Search among films that contain tellurium by ionisation energy

Which of 9 films that contain tellurium has an ionisation energy of 5.283 eV, within 0.040 eV? The ionisation energy is calculated for one candidate at a time with PBEsol in SIESTA 5.4.2. With PBE, the crystal structures had been relaxed prior to the calculations reported here.

Listed below is the band gap for each candidate, as found in earlier calculations.

| candidate | crystal structure | film | band gap (eV) |
|---|---|---|---|
| Ge2TeS(010) | Cm | 6.0 Å | 0.84 |
| GeSn2Te2Se(11-20) | P3m1 | 8.7 Å | 0.77 |
| Ca4TeCI2(010) | C2/m | 4.2 Å | 1.46 |
| AuGe2SbTe5(11-20) | P3m1 | 8.6 Å | 0.33 |
| LaSbTe(100) | P4/nmm | 8.8 Å | 0.18 |
| ZnCd4Te5(100) | Imm2 | 6.9 Å | 1.65 |
| In2TeS(100) | Pmn2_1 | 8.5 Å | 1.11 |
| PtBiTe(001) | P2_13 | 6.8 Å | 0.28 |
| AgInTe2(11-20) | R3m | 9.3 Å | 0.57 |

For films that contain tellurium, earlier results point to a trend: a larger band gap mostly comes with a higher ionisation energy. The choice of candidates follows it.

The first candidate is GeSn2Te2Se(11-20), with an ionisation energy of 4.748 eV. This is too low, so a crystal with a larger band gap comes next: In2TeS(100), whose band gap is 1.11 eV. It gives 5.223 eV. Since the result is too low, the next candidate has a larger band gap. Ca4TeCI2(010), with 1.46 eV, gives 3.026 eV. The result for Ca4TeCI2(010) moved away from the target, against the rule of thumb, so the band gap is not all that counts. The search continues. For ZnCd4Te5(100), chosen for its larger band gap of 1.65 eV after a result that was too low, the calculation gives 5.262 eV. The target of 5.283 eV is met within the tolerance by this crystal, and no further candidates are needed.